Among 12 films that contain silicon, one is to be found whose ionisation energy equals 7.237 eV within a tolerance of 0.200 eV. The candidates are calculated one after another, with r2SCAN in the unnamed plane-wave code.

The following values of the band gap are available from earlier calculations.

| candidate | crystal structure | film | band gap (eV) |
|---|---|---|---|
| Cu2SiSe3(010) | Cc | 11.6 Å | 0.486 |
| Si2GeSnC2(100) | I-4m2 | 3.5 Å | 0.479 |
| Sr3SiO(100) | Pnma | 14.1 Å | 0.268 |
| Mg4SiGe(101) | P4/mmm | 7.2 Å | 0.920 |
| Ag2SiTe3(010) | Cmc2_1 | 3.8 Å | 1.463 |
| SiGe2Sn(100) | Pmn2_1 | 10.3 Å, H-capped | 1.187 |
| Si2GeSn(11-20) | R3m | 6.1 Å, H-capped | 1.639 |
| CaLi2SiO4(100) | I-42m | 7.5 Å | 4.207 |
| MgSiP2(110) | I-42d | 8.1 Å | 1.311 |
| SnSiO4(010) | Cmmm | 9.6 Å | 2.028 |
| LaSi(010) | Pnma | 4.0 Å | 0.407 |
| CdSiN2(010) | Pna2_1 | 13.3 Å | 1.807 |

The selection is guided by earlier results for films that contain silicon, in which a larger band gap mostly accompanies a higher ionisation energy.

The first candidate chosen is Ag2SiTe3(010). Its ionisation energy is calculated as 5.289 eV. This is too low, so a crystal with a larger band gap is taken next: SnSiO4(010), whose band gap is 2.028 eV. It gives 7.255 eV. The crystal sought has thus been found, after two runs.